We searched 10 crystals of space group Pmmm for one with a transverse speed of sound of 3.135 km/s, to within 0.060 km/s. Candidates were calculated one after the other with PET-OMat-S in UPET 0.3.1. The table below gives the mean nearest-neighbour distance for each candidate, as obtained in earlier calculations.

```
candidate    mean nearest-neighbour distance (Å)
Mg3HgTe2Se2                               2.8559
Mg2Co3Ni3C2                               2.0412
TiAlCoIr                                  2.5926
NbV2WSi8                                  2.5758
AlAgPtRh                                  2.7183
TiZnNi2                                   2.5558
MnFeNi5Pt                                 2.5061
Lu2FeCoC2                                 2.0175
AlCoCu                                    2.3942
TiTaPtRu                                  2.7441
```

For crystals of space group Pmmm, earlier results indicate that the transverse speed of sound is mostly lower where the mean nearest-neighbour distance is larger. The choice of candidates follows this trend.

The search begins with TiAlCoIr. Its transverse speed of sound is 2.842 km/s. This is too low, so the next candidate should have a smaller mean nearest-neighbour distance. We chose MnFeNi5Pt, with a mean nearest-neighbour distance of 2.5061 Å, which gives 2.955 km/s. Fitting a straight line to the last two results gives a mean nearest-neighbour distance of about 2.3683 Å for the target. The next candidate is AlCoCu (2.3942 Å), the nearest one remaining, which gives 3.137 km/s. The search is complete: this is the crystal being looked for.